**Matching a wanted minimum direct gap across crystals of space group I-42m**

This workflow searches 11 crystals of space group I-42m for one whose minimum direct gap equals 0.5 eV to within 0.1 eV, calculating candidates one after another with AM05 in SIESTA. As a starting point, the workflow draws on earlier calculations of the formation energy, listed here for every candidate.

| candidate | formation energy (eV/atom) |
|---|---|
| Mg2GaAgTe4 | -0.482 |
| AlCd2AgTe4 | -0.274 |
| Rb2GaInSe4 | -0.998 |
| LiAlCd2Te4 | -0.498 |
| InCd2AgSe4 | -0.444 |
| AlCd2AuTe4 | -0.214 |
| AlCd2CuTe4 | -0.248 |
| NaAlCd2Te4 | -0.470 |
| Rb2ScInSe4 | -1.273 |
| Zn2GeO4 | -1.471 |
| TiCdCu2Te4 | -0.149 |

Since, among crystals of space group I-42m, the minimum direct gap has mostly been smaller where the formation energy is higher, the workflow takes this into account when choosing the next candidate.

The search starts with Rb2GaInSe4, and the calculation gives 2.0 eV. This is too high, so the next candidate should have a higher formation energy. The choice is TiCdCu2Te4, whose formation energy is -0.149 eV/atom, and it gives 0.5 eV. With this value the crystal meets the requirement, and no further candidates need to be calculated.